For GaInTe2 (I222) I look for the biaxial strain in the (010) plane at which the volume per atom comes to 31.6 Å³, within 0.1 Å³, using MACE-MPA-0 calculations in MACE. For this question I work with the settings -2, -1, 0, +1 and +2 % only, because those are the ones at which a run can be done.

I begin at 0 %, which gives 31.3 Å³. The current result is too low. I use the fact that stretching a crystal usually gives it more volume, so +2 % is the natural next step. It gives 31.9 Å³.

From a straight line through the two latest points I estimate about +1.0 %. So I run at +1 %, the nearest setting available, and find 31.6 Å³. That meets the target 31.6 Å³ within the tolerance, and I stop.